Finding the strain along [11-20] under uniaxial stress at which Sn3SeS2 (P-3m1) reached a chosen volume per atom

The question was at which strain along [11-20] under uniaxial stress Sn3SeS2 (P-3m1) would have a volume per atom of 24.63 Å³, to within 0.01 Å³. Calculations with PBEsol in VASP were used to answer it. The only settings at which runs could be carried out were -0.5, 0, +0.5 and +1 %.

I started at 0 %, which gave 24.55 Å³. At this point the value was too low. From physics, stretching a crystal usually gives it more volume. Following this, +1 % was run next and gave 24.63 Å³. This met the target: at +1 %, the value was 24.63 Å³, after two runs in total.